### Screening of crystals of space group R3 for a specified elastic constant C11

The question is which of 8 crystals of space group R3 has an elastic constant C11 of 99.8 GPa, within 1.0 GPa. The elastic constant C11 is calculated with Stillinger-Weber in LAMMPS, one candidate at a time.

Earlier calculations give the volume per atom for each candidate, as shown below.

| candidate | volume per atom (Å³) |
|---|---|
| Zn5CdSe4S2 | 22.6 |
| Cd6TeSeS4 | 26.7 |
| Zn6TeSe5 | 23.8 |
| Cd6Se5S | 27.2 |
| ZnCd5Se4S2 | 25.8 |
| Hg6Se5S | 27.6 |
| Zn3TeS2 | 22.9 |
| Hg3SeS2 | 26.1 |

In earlier results for crystals of space group R3, the elastic constant C11 mostly falls as the volume per atom rises, and this relation guided which candidate came next. The first candidate is Zn3TeS2, whose elastic constant C11 comes out as 156.5 GPa. Since the value exceeds the target, the next candidate is Hg6Se5S, whose volume per atom is larger at 27.6 Å³. Its result is 81.7 GPa. A linear estimate from the two latest results places the target near a volume per atom of 26.5 Å³. The nearest remaining crystal is Cd6TeSeS4 (26.7 Å³), which yields 104.5 GPa. Drawing a straight line through the last two points suggests a volume per atom of roughly 26.9 Å³, and Cd6Se5S, at 27.2 Å³, is the closest candidate left. Its value is 100.3 GPa. Its result meets the target of 99.8 GPa within the tolerance, which identifies it as the crystal sought.